Search over the share of Mg replaced by Sc for MgB2 (P6/mmm), target Debye temperature 1112.31 K, tolerance 3.00 K. Method PBEsol, program VASP. Runs can be set up at 0, 25, 50, 75 and 100 %. Intermediate settings are not possible.

Initial setting 75 %. Result: 1104.48 K. Result too low, direction unknown from one point. Run at 100 % gives 1120.78 K. 75 % and 100 % are adjacent settings. The target 1112.31 K lies between their results, but neither is within tolerance. Closest: 75 %, with 1104.48 K. Linear interpolation between the two reaches the target at about 87 %.